This work finds, by PBE calculations with VASP, the biaxial strain in the (001) plane for which the maximum atomic spin moment of La2Ga4FeNi (Amm2) equals 2.01 μB to within 0.01 μB. Runs are available at 0, +1.2, +2.4 and +3.6 % and at no intermediate values.

Starting from +3.6 %, the result is 2.14 μB. An initial calculation at the limit of the range gave a value above the target. Only settings in one direction are therefore left, and +2.4 % follows with 2.10 μB.

A straight line through the last two runs reaches the target near -0.3 %. The nearest available setting, 0 %, gives 2.02 μB. The result agrees with the target of 2.01 μB within the tolerance, and the search is complete.